A search was made for the shear strain between [11-20] and [1-100] that brought the band gap of InP (wurtzite) to 0.378 eV, within 0.010 eV, using calculations with PBE in GPAW. The calculations were restricted to 0, +2.25, +4.5 and +6.75 %, and no other settings were available.

Starting at 0 %, the calculation gave a value of 0.503 eV. Because the opening run sat at an extreme of the range and its result exceeded the target, the search continued from the one side left open. Setting +4.5 % was tried next and yielded 0.374 eV. As this was within the tolerance, the search stopped at that point. From interpolation between the results, the value of 0.378 eV itself would be obtained at roughly +4.36 %.